**Selection of a crystal from sheets that contain hafnium for a set work function**

A search was made among 9 sheets that contain hafnium for a work function of 4.868 eV, within 0.040 eV, with each candidate calculated in turn using LDA in SIESTA.

For each candidate, the mean nearest-neighbour distance obtained in earlier calculations is listed in the table that follows.

```
candidate          form  mean nearest-neighbour distance (Å)
ZrHfSnSe6  single layer                               2.6606
Hf3SnSe8       2 layers                               2.6527
HfVSe4     single layer                               2.5376
HfTeSe2    single layer                               2.6723
HfTaSn2S8  single layer                               2.4954
HfVTe4     single layer                               2.7398
HfVS4      single layer                               2.3881
HfTeSe         2 layers                               2.7062
HfTe5      single layer                               2.8878
```

Earlier results for sheets that contain hafnium showed that those with a larger mean nearest-neighbour distance mostly had a smaller work function, and this guided the choice of candidates.

For HfTeSe2, the first candidate, the calculated work function was 4.942 eV. As the value exceeded the target, the next candidate was HfVTe4, whose mean nearest-neighbour distance was larger at 2.7398 Å. The result was 5.069 eV. The outcome for HfVTe4 did not follow the rule of thumb, showing that the mean nearest-neighbour distance was only a partial guide, and the search continued. Being too high, the result led to the choice of HfTe5, a crystal with a larger mean nearest-neighbour distance of 2.8878 Å, which yielded 4.851 eV. This crystal satisfied the requirement of 4.868 eV, and the search closed after three runs.